The question is which of 10 crystals of space group Cmcm that contain oxygen reaches a density of 6.157 g/cm³, with a tolerance of 0.060 g/cm³. Rigid-ion Morse calculations in LAMMPS 22 Jul 2025 test one candidate at a time. Known for all candidates is the mean atomic mass, listed here:

| candidate | mean atomic mass (u) |
|---|---|
| MgGe2O5 | 31.2 |
| Al2SnO5 | 31.6 |
| BaZnO2 | 58.7 |
| BaSr2O3 | 60.1 |
| Ba2ZrTiO6 | 51.0 |
| MgCr2O4 | 27.5 |
| MgSn2O5 | 42.7 |
| BaSrZr2O6 | 50.3 |
| SrCaTi2O6 | 31.9 |
| MgZr2O5 | 35.8 |

For crystals of space group Cmcm that contain oxygen, earlier results show that the density is mostly higher when the mean atomic mass is higher, so the next candidate is chosen with that in mind. The first calculation, for BaZnO2, gives 6.291 g/cm³. Since the value is too high, Ba2ZrTiO6 follows, with its lower mean atomic mass of 51.0 u. The result is 6.156 g/cm³. It is therefore the crystal that was sought, and no further candidates need checking.